To see where the band gap of Sn4Se3S5 (R3m) comes to 0.362 eV within 0.020 eV, I varied the biaxial strain in the (0001) plane and calculated each case with PBE in GPAW. The atomic positions and cells were taken from a prior LDA relaxation. I can't choose the setting freely. The runs can be done at -1.6, -0.8, 0, +0.8 and +1.6 % and at no other values.

I began with +0.8 %, which gave 0.620 eV. The value was above the target. Since a single run doesn't show the direction, I made a second one at +1.6 %, which gave 0.683 eV.

From a linear estimate based on the last two results, the target should lie near −2.48 %. I ran the closest available setting, −1.6 %, and got 0.366 eV. Close enough to the target, so I stopped here.

The table below collects the runs described above, in the order in which I made them.

```
strain (%)  band gap (eV)
0.8                 0.620
1.6                 0.683
−1.6                0.366
```